The aim is to find the biaxial strain in the (001) plane for which Cr3Se4 (P-1) has a maximum atomic spin moment of 2.73 μB, to within 0.01 μB. Calculations with PBEsol, carried out in the unnamed code, serve this purpose. For this purpose, computations are limited to the values -1.5, 0, +1.5 and +3 %.

The first run, at -1.5 %, gives 2.65 μB.

A result below the target at the outermost setting leaves only one direction open for the search. The calculation proceeds to 0 %, which gives 2.68 μB.

Drawing a straight line through the two most recent runs gives an estimate of about +2.5 %. Of the available settings, +3 % lies nearest, and the run there gives 2.73 μB.

With this result the target of 2.73 μB is met within the tolerance, and the search is complete.